Here the task is to find, among 12 crystals of three elements, a crystal whose effective hole mass is 0.915 mₑ, with a tolerance of 0.070 mₑ. Each candidate is calculated separately with PBE, running VASP.

Earlier calculations give me the minimum direct gap for each candidate, as follows.

```
candidate  structure  minimum direct gap (eV)
Ag2SiO3         Cmcm                      1.0
TaNbSe5       Pmn2_1                      0.7
Sn3Pb4Te7       C2/m                      0.4
Ga2AsP         P-4m2                      0.8
CaZn3O4        P-43m                      1.4
Cs5AuSb2        R-3m                      1.2
AuSbS2          C2/c                      1.5
YTaO4           P2_1                      3.4
Sc3V3N8          P-6                      1.1
V2Cu2O7         C2/m                      0.8
Y2TiO5          Cmcm                      3.3
RbLiS2          P3m1                      1.2
```

I rely on a pattern seen earlier for crystals of three elements: those with a larger minimum direct gap mostly show a larger effective hole mass.

For Ga2AsP, the first candidate, I find 0.120 mₑ. The value falls short, so I look for a larger minimum direct gap and pick CaZn3O4, at 1.4 eV. Its result is 0.909 mₑ. The result lies within the tolerance of the target, which makes this the crystal I wanted.